This protocol describes a search for the strain along [001] under uniaxial stress at which the mean nearest-neighbour distance of Ba2MgWO6 (Fm-3m) equals 2.152 Å within 0.002 Å. All runs use MACE-MPA-0 in MACE. Each run must use one of the settings -4.5, -3, -1.5 and 0 %. Other settings are not available.

The starting point is 0 %, with a result of 2.173 Å. Known from physics: stretching a crystal usually moves its atoms apart. With the current value too high, the search moves to -1.5 % and obtains 2.163 Å. From a linear estimate through the two most recent runs, the target should lie at about -3.1 %. The next run is at -3 %, the nearest available setting, and gives 2.153 Å. Since this value is within the tolerance, we stop here, after three runs.